# Finding the biaxial strain in the (001) plane that gives Cs2SnPbCl6 (P4/mmm) a target volume per atom

I want the biaxial strain in the (001) plane at which the volume per atom of Cs2SnPbCl6 (P4/mmm) reaches 35.3 Å³, within 0.1 Å³. I calculate it with PBEsol in VASP. The available settings are -2, -1, 0, +1 and +2 %, and nothing in between.

Starting point 0 %. Result: 34.7 Å³. I need to correct a value that is too low. Given that stretching a crystal usually gives it more volume, the setting to try is +2 %. It yields 35.9 Å³.

A straight line through the last two runs reaches the target at about +1.0 %. The nearest setting available is +1 %, which gives 35.3 Å³. That is within the tolerance, so I stop here.

The table lists every run so far, in the order of execution.

| strain (%) | volume per atom (Å³) |
|---|---|
| 0 | 34.7 |
| 2 | 35.9 |
| 1 | 35.3 |